## LaAlO3 (R-3c): determination of the pressure that yields a specified c-axis lattice thermal conductivity at 300 K

For LaAlO3 (R-3c), the pressure was sought at which the c-axis lattice thermal conductivity at 300 K equals 10.2 W/(m K) to within 0.1 W/(m K), using Quantum ESPRESSO 7.5 with PBEsol. No settings other than 0, 2, 4 and 8 GPa are accessible in the calculations.

An initial calculation at 0 GPa resulted in 9.1 W/(m K). The first run was made at the extreme end of the available settings, and its result was too low. Only settings on one side therefore remain, and 2 GPa was taken next. It gave 9.6 W/(m K).

A linear estimate from the last two results places the target near 4.4 GPa. The closest available setting is 4 GPa, which gave 10.2 W/(m K). With this result inside the tolerance, the search was concluded after three runs.